## In search of the right pressure: the volume per atom of Si3Sn (P3m1)

The aim here is to find the pressure at which Si3Sn (P3m1) attains a volume per atom of 23.35 Å³, to within 0.08 Å³. The answer comes from calculations with r2SCAN, run in VASP. Within this study, a crystal can be computed at 0, 1.5, 3 and 6 GPa only.

An initial run is made at 6 GPa, and it gives 21.75 Å³.

It is well established that pressure lowers the volume per atom. As the current result was too low, the setting 3 GPa was the sensible next choice, and it returned 22.46 Å³.

The two latest results, joined by a straight line, suggest about -0.8 GPa. At 0 GPa, the closest available value, the calculation gives 23.31 Å³.

With this result inside the tolerance, the search is complete after three runs.